Using PBE in VASP 6.6.1, I search for the biaxial strain in the (001) plane at which the volume per atom of Co2C (Pnnm) equals 9.177 Å³, within 0.020 Å³. For this question, I am limited to 0, +1.2, +2.4 and +3.6 %.

The first run, at +1.2 %, gives 9.229 Å³.

My result is too high at this point. Since stretching a crystal usually gives it more volume, the next setting should be 0 %. It gives 9.105 Å³.

I have to stop here without a setting that works. The target, 9.177 Å³, falls between the results for 0 % and +1.2 %, and these are adjacent settings. The nearer result belongs to +1.2 % (9.229 Å³). Linear interpolation gives about +0.7 % for the target.